The task is to find which of 9 point defects in crystals that contain hydrogen has a defect formation energy of 3.23 eV, within 0.03 eV. We calculate the defect formation energy one candidate at a time with rev-vdW-DF2 in VASP. Earlier calculations supply the outward shift of the neighbours for every candidate. The table collects these values.

| candidate | crystal structure | defect | mean outward shift of neighbours (Å) |
|---|---|---|---|
| H6C6Br3N | P2_1/m | C vacancy (site 6 of 6), cell of 31 atoms | -0.7 |
| AlHO2 | Cmc2_1 | H vacancy, cell of 31 atoms | 0.1 |
| MnH2O2 | C2/m | O vacancy, cell of 29 atoms | -1.1 |
| ZnCdH4O4 | P2/m | O vacancy (3-fold site), cell of 29 atoms | -0.9 |
| Mg3H4O5 | P-3m1 | H vacancy (site 2 of 2), cell of 47 atoms | -0.2 |
| As3H5O10 | P-1 | H vacancy (site 1 of 3), cell of 35 atoms | 0.1 |
| NiH2O2 | P-3m1 | O vacancy, cell of 44 atoms | -1.1 |
| CdH2O2 | P-3m1 | H vacancy, cell of 29 atoms | 0.0 |
| Mg2H2O3 | P-3m1 | H vacancy, cell of 27 atoms | 0.1 |

For point defects in crystals that contain hydrogen, earlier results link a larger outward shift of the neighbours to a lower defect formation energy in most cases, and the search follows this trend.

We start with the H vacancy in AlHO2, which gives 2.99 eV.

The value undershoots, so we select the H vacancy in Mg3H4O5, whose outward shift of the neighbours of -0.2 Å is smaller. This gives 2.85 eV.

Against expectation, the H vacancy in Mg3H4O5 shifts the result away from the target. We conclude that outward shift of the neighbours alone does not control it and continue. To raise the value, we pick a crystal with a smaller outward shift of the neighbours, the O vacancy in ZnCdH4O4 at -0.9 Å. It gives 3.23 eV.

That result matches the target within the tolerance, and this crystal is the one the search looks for.